## Search for the biaxial strain in the (100) plane that gives VO2 (rutile) a target volume per atom

At which biaxial strain in the (100) plane does the volume per atom of VO2 (rutile) come to 9.703 Å³, within 0.010 Å³? Calculations with PBEsol, run in VASP, are used to answer this. The available settings are limited to -1.6, -0.8, 0, +0.8 and +1.6 %.

First, 0 % is tried, giving 9.641 Å³. So far the result is too low. It is known that stretching a crystal usually gives it more volume. The next setting was therefore +0.8 %, which gave 9.697 Å³. This is close enough to the target. The search was completed in two runs.